Finding the share of Ni replaced by Ir that gives Ni2SiGe (Pmm2) a chosen mean nearest-neighbour distance

The task is to find the share of Ni replaced by Ir at which the mean nearest-neighbour distance of Ni2SiGe (Pmm2) reaches 2.39 Å, within 0.01 Å. We answer this with r2SCAN calculations in the unnamed code. Runs are limited to 0, 25, 50, 75 and 100 %, and no other setting can be chosen.

At 100 %, the first calculation gives 2.48 Å. With the first result too high and the first setting already at the edge of the range, there is only one direction left to search. Running 50 % next gives 2.42 Å.

A linear estimate based on the last two runs points to about 25 %. At 25 %, the closest setting available, we obtain 2.40 Å. With that, the target is reached within the tolerance and the workflow stops.

All runs described so far are summarized below, listed in the order they were performed.

```
share replaced (%)  mean nearest-neighbour distance (Å)
100                                                2.48
50                                                 2.42
25                                                 2.40
```